The task is to find the biaxial strain in the (010) plane at which Ni2Pt2Si3Ge (Pm) has an in-plane stress of 2.496 GPa, within 0.400 GPa. Each trial is a PBE calculation in VASP. The calculations can be carried out only at the following settings: -2, -1, +1 and +2 %.

The opening run is made at -2 %, and it returns -4.218 GPa. Our value is too low at this stage. Since more stretching needs more tensile stress, the next setting to try is +1 %, and it gives 1.794 GPa. The direction was correct but the distance too small, so +2 % comes next, giving 3.597 GPa. Between +1 % and +2 % there are no further settings, and although their results straddle 2.496 GPa, neither is close enough. We report +1 % as the closest, at 1.794 GPa. Drawing a straight line between the two results, the target would be met at about +1.4 %.

Collecting the runs together in the order in which they were made gives the following table.

| strain (%) | in-plane stress (GPa) |
|---|---|
| -2 | -4.218 |
| 1 | 1.794 |
| 2 | 3.597 |